For FeNi (P4/mmm) we search for the biaxial strain in the (001) plane that gives a net spin moment per atom of 1.77 μB within 0.01 μB. Each run is an r2SCAN calculation in VASP. The crystal structures were relaxed beforehand with PBEsol, not with the method used for these values. Only -2, -1, 0, +1 and +2 % are available as settings for a run.

Our first setting is 0 %. It gives 1.71 μB. We are below the target and do not yet know which way to move. So the next run is at -2 %, which gives 1.68 μB. Going the other way this time, we run at +1 % and obtain 1.74 μB. Drawing a straight line through the last two points puts the target near +2.5 %. So we go to +2 %, which gives 1.77 μB. The result lies within the tolerance, and we stop the search at this point.